A worked example: screening films with (001) faces that contain tellurium by work function

The task is to pick, from 15 films with (001) faces that contain tellurium, a crystal whose work function is 2.701 eV, give or take 0.080 eV. Each candidate is calculated in turn with PBE, using VASP. Before we begin, it helps to look at the mean nearest-neighbour distance of each candidate. The values come from earlier calculations and are shown below.

| candidate | crystal structure | film | mean nearest-neighbour distance (Å) |
|---|---|---|---|
| PdTeSe(001) | C2/m | 17.3 Å | 2.576 |
| PtBiTe(001) | P2_13 | 13.5 Å | 2.749 |
| ReTeS(001) | F-43m | 10.2 Å | 2.475 |
| LaCe2Te3(001) | – | 10 Å, Ce at the surface | 3.144 |
| LaY2Te3(001) | – | 10 Å, Y at the surface | 3.076 |
| IrTe2(001) | Pa-3 | 9.8 Å | 2.634 |
| LaTe(001) | rock salt | 9.7 Å | 3.151 |
| Ga2In3Te3Se2(001) | C2/m | 13.5 Å | 2.758 |
| Ag2Te(001) | P2_1/c | 15.5 Å | 2.827 |
| PdPtTe2(001) | C2/m | 6.8 Å | 2.584 |
| MnTe2(001) | Pa-3 | 9.6 Å | 2.705 |
| Te(001) | Pm-3m | 16.0 Å | 3.133 |
| PdSbTe(001) | P2_13 | 10.0 Å | 2.685 |
| Ti3Te4(001) | C2/m | 12.4 Å | 2.675 |
| VCr2Te4(001) | C2/m | 18.4 Å | 2.696 |

Earlier calculations on films with (001) faces that contain tellurium show a trend that guides our choice: crystals of this kind with a larger mean nearest-neighbour distance mostly have a smaller work function.

1. Our first choice is PtBiTe(001), and the calculation gives 4.309 eV.
2. Since the value exceeds the target, the next candidate should have a larger mean nearest-neighbour distance. The calculation for LaTe(001), whose mean nearest-neighbour distance is 3.151 Å, gives 2.685 eV.

This falls within the tolerance, so the search is complete after two runs, and this crystal is our answer.